We look for a crystal among 12 sheets that contain molybdenum with an electron affinity of 4.40 eV. A result within 0.06 eV counts. Each candidate is calculated on its own with r2SCAN+D3(BJ) in the unnamed plane-wave code.

Below is the mean nearest-neighbour distance of each candidate. These numbers are from earlier calculations.

```
candidate          form  mean nearest-neighbour distance (Å)
Mo5Te2Se8  single layer                                 2.55
MoTeSe         2 layers                                 2.60
CdMoTeO6       2 layers                                 1.86
MoSeS          3 layers                                 2.44
MoS2           2 layers                                 2.40
WMoO4          5 layers                                 2.02
WMoSe2S2   single layer                                 2.44
WMo2S6     single layer                                 2.40
WMoTe4     single layer                                 2.72
WMoTe2S2       2 layers                                 2.51
NbReMoS6   single layer                                 2.40
VMoO5          2 layers                                 1.71
```

The choice was guided by earlier results for sheets that contain molybdenum. In that group, those with a larger mean nearest-neighbour distance mostly have a smaller electron affinity.

1. For VMoO5, the first candidate, we get 5.76 eV.
2. The value is too high, so the next crystal needs a larger mean nearest-neighbour distance. We try MoS2 (2.40 Å) and get 4.37 eV.

This is within the tolerance of the target. So this is the crystal we were looking for.